Search over strain along [001] under uniaxial stress for a specified density of Ce2AsICl2 (P4mm)

The aim is to establish, by PBEsol calculations in GPAW 26.7.0, the strain along [001] under uniaxial stress at which the density of Ce2AsICl2 (P4mm) equals 6.16 g/cm³ to within 0.01 g/cm³. Calculations can only be run at the following settings: 0, +1, +2 and +3 %.

A first calculation at +2 % yields 6.11 g/cm³. Because stretching a crystal usually lowers its density, a value that is too low points towards +1 %. That setting is run next and yields 6.14 g/cm³. Drawing a straight line through the two most recent results puts the target near +0.3 %. At 0 %, the closest available setting, the result is 6.16 g/cm³. That is close enough to the target, and the search stops at this point.